Search among crystals of the Cu3Au type that contain sulfur for a crystal with the wanted density

Runs with PBE in the unnamed plane-wave code are made on 12 crystals of the Cu3Au type that contain sulfur, one candidate at a time, to find one with a density of 4.9 g/cm³ to within 0.4 g/cm³.

Each candidate's mean atomic mass is already on hand and is given in the table below.

| candidate | mean atomic mass (u) |
|---|---|
| BeS3 | 26.3 |
| Ru3S | 83.8 |
| SbS3 | 54.5 |
| Pt3S | 154.3 |
| ZnS3 | 40.4 |
| Si3S | 29.1 |
| Be3S | 14.8 |
| GeS3 | 42.2 |
| Zn3S | 57.0 |
| WS3 | 70.0 |
| Mo3S | 80.0 |
| Hf3S | 141.9 |

Earlier results for crystals of the Cu3Au type that contain sulfur show that those with a higher mean atomic mass mostly have a higher density, which guides the choice here.

Starting with ZnS3: 4.0 g/cm³. As the result is below the target, the next candidate should have a higher mean atomic mass. SbS3, at 54.5 u, comes out at 4.8 g/cm³. This is the crystal we were looking for, so the search stops here.